The aim of this numerical experiment is to find the biaxial strain in the (10-10) plane at which the volume per atom of Si4Ge (R3m) reaches 20.8 Å³, within 0.1 Å³, using PET-OMAD-S calculations in UPET 0.3.1. Within the present set of calculations, the setting can take only the values -1, 0, +1 and +2 %, and values in between are not accessible.

The search opens with a run at -1 %, which gives 20.2 Å³. As the current result is too low and stretching a crystal usually gives it more volume, the search continues on the side this indicates, with +1 %. That run gives 20.8 Å³. Since this falls inside the tolerance, the search ends, after two runs in total.